Calculations with PBE+D3(BJ) in VASP determine the biaxial strain in the (0001) plane at which the mean nearest-neighbour distance of WMoSe2S2 (P3m1) comes to 2.453 Å, within 0.001 Å. Calculations are available only at -0.75, 0, +0.75 and +1.5 %.

A first run at 0 % yields 2.448 Å. Because stretching a crystal usually moves its atoms apart, a value that is too low calls for a move to +1.5 %. That setting gives 2.459 Å. A straight line through the last two runs reaches the target at about +0.68 %. The nearest available setting, +0.75 %, gives 2.453 Å. With 2.453 Å at +0.75 %, the target is reached after three runs.